Using GPAW with PBEsol, I determine at which pressure the change in volume per atom of Cs2HgBiF6 (Fm-3m) is -4.715 %, to within 0.300 %. The protocol allows runs at 1, 2, 3 and 4 GPa and at no other settings.

At 4 GPa, the first calculation yields -8.265 %. I began at the extreme setting of the range. That result fell short of the target, which leaves only the settings on one side. With 3 GPa I get -6.625 %. The linear estimate from the last two runs is about 1.8 GPa. The closest setting is 2 GPa. It gives -4.760 %. That meets the target of -4.715 % within the tolerance, and the search ends after three runs.